### Selection from crystals of space group I4/m by minimum direct gap

Here the question is which of 10 crystals of space group I4/m reaches a minimum direct gap of 2.31 eV within 0.10 eV, answered by calculating one candidate at a time with HSE06@PBE in GPAW. The geometries used here come from an earlier relaxation with PBEsol.

The table that follows gives the mean atomic mass of each candidate, known in advance.

```
candidate  mean atomic mass (u)
La2ReO5                   68.00
Mg2ZrHfO6                 41.43
Ba2CaWS6                  69.09
Ba2CaMoO6                 50.67
Sr2ZrHfO6                 54.09
ZrHfPb2O6                 78.01
HfPbO3                    86.74
Sr2CaMoO6                 40.73
Sr2YTaO6                  54.11
Ca2ZrHfO6                 44.59
```

Earlier results for crystals of space group I4/m show that those with a higher mean atomic mass mostly have a smaller minimum direct gap. This trend guided the choice of candidates.

Calculation starts with Ba2CaWS6, which gives 1.41 eV. Since the value is below the target, the next choice is Sr2YTaO6, whose mean atomic mass is lower at 54.11 u. The result is 5.82 eV. Joining the last two results by a straight line gives an estimated mean atomic mass of about 66.03 u, and La2ReO5, with 68.00 u, is the closest candidate left. Its result is 2.28 eV. This matches 2.31 eV within the tolerance, and the search ends with this crystal.